The aim of this part of the work was to locate the biaxial strain in the (001) plane for which the band gap of CdF2 (fluorite) equals 5.130 eV within a tolerance of 0.003 eV. The calculations were carried out with HSE06@PBE in GPAW. Prior to these calculations, the crystal structures were relaxed with PBEsol. Since runs are possible only at -1.6, -0.8, 0, +0.8 and +1.6 %, the answer is restricted to these values.

Starting at 0 %, we obtain 5.101 eV. The result lies below the target. Because one run alone does not indicate the direction of change, we carried out a second calculation at -1.6 %, which yields 5.138 eV. The target therefore lies between the results at -1.6 % and 0 %, so the next calculation was made at -0.8 %, between the two. It gives 5.130 eV. This is close enough to the target of 5.130 eV to fall within the tolerance, which ended the search.